Our task is to find, among 9 crystals of three elements, a crystal whose Debye temperature equals 651 K within 10 K. Calculations with rigid-ion Morse in LAMMPS are carried out for one candidate at a time. The known values of the mean atomic mass for the candidates are given in the following table.

```json
[
  {"candidate": "Ca3MgO4 (P4/mmm)", "mean atomic mass (u)": 26.07},
  {"candidate": "MgZn4O5 (R-3m)", "mean atomic mass (u)": 36.58},
  {"candidate": "TiSiO4 (Pmmm)", "mean atomic mass (u)": 23.32},
  {"candidate": "MgCoO2 (R3m)", "mean atomic mass (u)": 28.81},
  {"candidate": "MgSiO3 (C2/m)", "mean atomic mass (u)": 20.08},
  {"candidate": "MgSiO3 (R3c)", "mean atomic mass (u)": 20.08},
  {"candidate": "CaZn2O3 (I4/mmm)", "mean atomic mass (u)": 36.47},
  {"candidate": "Mg2GeO4 (P-3m1)", "mean atomic mass (u)": 26.46},
  {"candidate": "Si3GeO8 (C2)", "mean atomic mass (u)": 23.74}
]
```

Among crystals of three elements, a higher mean atomic mass has mostly gone together with a lower Debye temperature in earlier results. We use this tendency to choose among the candidates.

1. For TiSiO4, the first candidate, the Debye temperature is found to be 878 K.
2. As the result is too high, we proceed to MgCoO2, whose mean atomic mass of 28.81 u is higher. The calculation gives 413 K.
3. The last two results suggest, on a straight line, a mean atomic mass of about 26.00 u. We therefore calculate Ca3MgO4, whose mean atomic mass of 26.07 u is the closest remaining, and obtain 645 K.

For Ca3MgO4 we obtain 645 K, which satisfies the condition. This concludes the search after three runs.